Calculations with PBEsol in CP2K 2026.2 are run on one candidate at a time to find which of 8 films that contain vanadium has a surface energy of 2.879 J/m², within 0.090 J/m².

The following table lists the candidates together with their mean nearest-neighbour distance, which earlier calculations had already provided.

```
candidate     crystal structure    film  mean nearest-neighbour distance (Å)
VAlO4(100)                I-4m2   7.4 Å                                1.761
TaVRu2(110)              P4/mmm   4.1 Å                                2.522
VP(10-10)             NiAs type  10.7 Å                                2.337
LaVO4(110)             I4_1/amd   7.9 Å                                1.835
NbVCO(11-20)                R3m   9.1 Å                                2.010
V2CdO6(010)                C2/m   3.6 Å                                1.747
VRuO4(010)                 Cmmm   9.9 Å                                1.870
VSn2(010)                  Fddd   4.7 Å                                2.576
```

Earlier results for films that contain vanadium show that those with a larger mean nearest-neighbour distance mostly have a higher surface energy, and this guided the choice of candidates.

The search starts with VRuO4(010), whose surface energy comes out at 1.026 J/m². The result is too low. A crystal with a larger mean nearest-neighbour distance is chosen next, namely TaVRu2(110), with 2.522 Å, and the calculation gives 2.847 J/m². This crystal is therefore the one the search was looking for, found after two runs.